## A target minimum direct gap among crystals of three elements

The task is to find, among 9 crystals of three elements, a crystal whose minimum direct gap is 0.533 eV within 0.100 eV. The calculations use PBEsol in CP2K. They are done one candidate at a time.

For each candidate, earlier calculations provide the formation energy. These values are collected below.

| candidate | formation energy (eV/atom) |
|---|---|
| Hf3TiO8 (C222) | -3.53 |
| LuPO4 (I4_1/amd) | -3.02 |
| VFeP (half-Heusler) | -0.77 |
| HfTiO4 (I-4m2) | -3.39 |
| ZnGeN2 (R-3m) | 0.09 |
| Al3B2P5 (R3m) | -0.26 |
| Zr3SiO8 (P-4m2) | -3.03 |
| LuIn3C3 (P6_3/mmc) | 0.53 |
| Hf2Pb3O7 (I4/mmm) | -2.39 |

Earlier results for crystals of three elements show a trend. Those with a higher formation energy mostly have a smaller minimum direct gap. We use this to guide the choice.

First candidate: Al3B2P5, with a minimum direct gap of 1.230 eV. Too high. The next choice is LuIn3C3, whose formation energy is higher, at 0.53 eV/atom. Its result is 0.336 eV. Drawing a straight line through the last two results gives about 0.36 eV/atom for the formation energy. Of those left, ZnGeN2 (0.09 eV/atom) is nearest: 0.843 eV. The search ends here without a match. From the results so far and the rule that guided the search, the wanted crystal should have a formation energy between 0.09 eV/atom and 0.53 eV/atom. None of the untried candidates has a formation energy in that range. The closest result was that of LuIn3C3, at 0.336 eV.